We ask which of 8 crystals that contain caesium has a Young's modulus of 16.83 GPa, within 0.80 GPa. We compute the Young's modulus for one candidate at a time with PET-OMAD-S in UPET.

For each candidate, the mean nearest-neighbour distance is known from previous calculations. These values are shown below.

| candidate | structure | mean nearest-neighbour distance (Å) |
|---|---|---|
| CsRbH2 | P4/mmm | 3.053 |
| CsBr | rock salt | 3.594 |
| Cs8Mg4Sb3AsI4 | P1 | 3.154 |
| Cs2InAgBr3Cl3 | Cmcm | 2.818 |
| CsAg4Se3 | P4/mmm | 2.772 |
| Cs2CdSnCl6 | P4/mmm | 2.842 |
| CsI | rock salt | 3.816 |
| CsF | rock salt | 2.973 |

Among crystals that contain caesium, those with a larger mean nearest-neighbour distance mostly have a lower Young's modulus, according to earlier results. The search uses this trend.

Our first candidate, Cs8Mg4Sb3AsI4, yields 11.32 GPa.

The value lies below the target, so we move to a smaller mean nearest-neighbour distance. Cs2CdSnCl6 has 2.842 Å and gives 33.21 GPa.

Fitting a straight line to the last two results gives a mean nearest-neighbour distance of about 3.075 Å. Of the candidates left, CsRbH2 lies closest with 3.053 Å. The calculation returns 19.99 GPa.

The search ends without a match. The results so far and the search rule place the wanted crystal at a mean nearest-neighbour distance between 3.053 Å and 3.154 Å. No untried candidate has a mean nearest-neighbour distance in that range. The closest result was that of CsRbH2, at 19.99 GPa.